### Looking for a target lattice parameter c among crystals of space group P6_222

We are looking for a crystal among 8 crystals of space group P6_222 with a lattice parameter c of 6.63 Å, give or take 0.05 Å. Each candidate is calculated in turn with SevenNet-l3i5+D3(BJ) in SevenNet 0.13.0.

Known mean atomic mass of the candidates:

| candidate | mean atomic mass (u) |
|---|---|
| SnO2 | 50 |
| BeF2 | 16 |
| TiO2 | 27 |
| ZnF2 | 34 |
| CO2 | 15 |
| HfO2 | 70 |
| SiO2 | 20 |
| GeO2 | 35 |

To choose among the candidates, we lean on earlier results for crystals of space group P6_222. In those, a higher mean atomic mass mostly came with a larger lattice parameter c. First up is HfO2, with a lattice parameter c of 6.72 Å. To bring the value down, we choose a crystal with a lower mean atomic mass, namely SnO2 (50 u). The result is 6.60 Å. This crystal meets the target of 6.63 Å within the tolerance, and the search ends.